**Which of the crystals of space group Pm that contain silicon meets a target density**

Target: a density of 9.2 g/cm³, within 0.3 g/cm³. Candidates: 12 crystals of space group Pm that contain silicon. Method: SevenNet-l3i5 in SevenNet 0.13.0, one calculation per candidate.

Each candidate's mean atomic mass is already available. Here they are.

| candidate | mean atomic mass (u) |
|---|---|
| Zr4Pt3RuSi4 | 97 |
| Si4Ge11Sn | 64 |
| NiPt4Mo2Si5 | 98 |
| NiPtSiGe | 89 |
| NiPtSi2 | 77 |
| ZrTiW2Si4 | 77 |
| CoNi2PtSi4 | 60 |
| Mg2ZnAl2Si3N8 | 23 |
| PdPt2RuSi4 | 89 |
| Ni2PtIrSi4 | 77 |
| CoPt3Si4 | 95 |
| NiPt3Si3Ge | 100 |

In earlier results for crystals of space group Pm that contain silicon, a higher density mostly came with a higher mean atomic mass, so the mean atomic mass serves as a guide. The first candidate is PdPt2RuSi4, with a density of 9.8 g/cm³. That is too high, so a crystal with a lower mean atomic mass is next: NiPtSi2, whose mean atomic mass is 77 u. It gives 9.4 g/cm³. This is the crystal we were looking for, found after two runs.